The maximum atomic spin moment across crystals of space group C2/m that contain platinum: finding a match to a target

Using PBE in SIESTA, we calculate the maximum atomic spin moment of 10 crystals of space group C2/m that contain platinum one at a time until one comes to 2.86 μB, within 0.09 μB. The density of states near the Fermi level of each candidate is known from earlier calculations and is listed below.

```
candidate	DOS within 0.2 eV of the Fermi level (states/eV per atom)
Fe3CoPt4	0.61
FePt3	1.06
Fe2NiPt	0.86
Ni4Pt3	1.58
CoPt2Rh	1.34
Ni3Pt	1.63
CoNi2Pt	1.28
Fe4NiPd2Pt	0.66
Ca2VPtO6	0.28
Co2NiPdPt2	1.10
```

In earlier results for crystals of space group C2/m that contain platinum, candidates with a higher density of states near the Fermi level have mostly had a smaller maximum atomic spin moment, which points the search in a useful direction.

The first candidate is Fe3CoPt4, with a maximum atomic spin moment of 3.06 μB. To bring the value down, we pick Fe4NiPd2Pt, whose density of states near the Fermi level of 0.66 states/eV per atom is higher. This yields 2.90 μB. For Fe4NiPd2Pt we obtain 2.90 μB, close enough to 2.86 μB, and the search ends after two runs.